Finding the strain along [010] under uniaxial stress at which KLiTa2O6 (Pmm2) reaches a given transverse strain

Runs with PBE in VASP were made to find the strain along [010] under uniaxial stress at which KLiTa2O6 (Pmm2) had a transverse strain of -0.18 %, within 0.04 %. Only the settings -1.6, -0.8, +0.8 and +1.6 % were available for the runs.

The first run, at -1.6 %, gave 0.47 %. The run left the value too high. As a crystal that is stretched in one direction usually shrinks across it, the setting was moved to -0.8 %, and the result was 0.21 %. A linear estimate from the last two runs put the target at about +0.40 %, so the next run was made at the nearest available setting, +0.8 %. It gave -0.19 %. The result lay close enough to the target of -0.18 %, so the search stopped here.